We look for the pressure that brings the lattice parameter a of Ta2Si (I4/mcm) to 6.03 Å. A deviation of 0.01 Å is allowed. The method is PET-OMAD-S, in UPET 0.3.1. We can run the calculation at 0, 4, 8, 12 and 16 GPa only.

First run: 8 GPa. Result: 6.06 Å. The current value is too high. Physics tells us that pressure usually shortens the lattice parameters. This points to 16 GPa, which gives 6.00 Å. A linear estimate from the last two runs gives about 12.0 GPa. The closest setting we can use is 12 GPa. The result is 6.03 Å. This meets the target 6.03 Å. No further runs are needed.

Here are all the runs, in the order in which they were made.

| pressure (GPa) | a (Å) |
|---|---|
| 8 | 6.06 |
| 16 | 6.00 |
| 12 | 6.03 |